A worked search: matching a target minimum direct gap among crystals that contain bismuth

Which of 14 crystals that contain bismuth has a minimum direct gap of 2.4 eV, within 0.1 eV? We calculate the minimum direct gap with PBE in GPAW, one candidate at a time.

Earlier calculations give the mean nearest-neighbour distance for every candidate, as shown in the following table.

```
candidate,structure,mean nearest-neighbour distance (Å)
VBi2AsO8,I-4,1.8567
Na3BiSe3,P2_13,2.8657
CsMnBi,P4/nmm,3.1816
SrBi2O6,P-31m,2.1885
CdBi2S4,I-42d,2.6270
Bi2O3,R-3c,2.2746
Ba2NbBiO6,Fm-3m,2.2453
NaBiSeS,I4_1md,2.8598
Cs4TaBiF12,P-3m1,2.3042
YPb2BiO6,Fm-3m,2.2878
NaNbBi2O6,P4mm,2.1624
ScPb2BiO6,Fm-3m,2.2564
Cs4TaBiBr12,P-3m1,2.9234
CsBiO2,R-3m,2.6284
```

Earlier results for crystals that contain bismuth show that those with a larger mean nearest-neighbour distance mostly have a smaller minimum direct gap. We can use this to guide our choice. The first candidate is Cs4TaBiBr12, and its minimum direct gap comes out as 1.1 eV. To bring the value up toward the target, we try SrBi2O6, with a smaller mean nearest-neighbour distance of 2.1885 Å. The result is 1.5 eV. Too low. The next candidate should have a smaller mean nearest-neighbour distance, so we take VBi2AsO8, at 1.8567 Å, and get 2.4 eV. This is within the tolerance of the target, so this crystal is the one we were looking for.